Here the biaxial strain in the (0001) plane serves as the setting to be tuned. The goal is a density of 6.97 g/cm³ for Ni2AsP (P-6m2), within 0.01 g/cm³, as calculated with PBEsol in VASP. The search is restricted to 0, +1, +2 and +3 %, since runs are possible at these settings alone.

A first calculation is made at +3 %. It yields 6.89 g/cm³. The last result was too low. The correction follows from the fact that stretching a crystal usually lowers its density. The next run was made at +1 %. This gave 7.05 g/cm³. A linear estimate from the last two results points to about +2.0 %. The run at +2 %, the closest available setting, gives 6.97 g/cm³. The target was 6.97 g/cm³, and this result lies within the tolerance. The search therefore ends.

The complete set of runs is given below in the order of execution.

```
strain (%)  density (g/cm³)
3                      6.89
1                      7.05
2                      6.97
```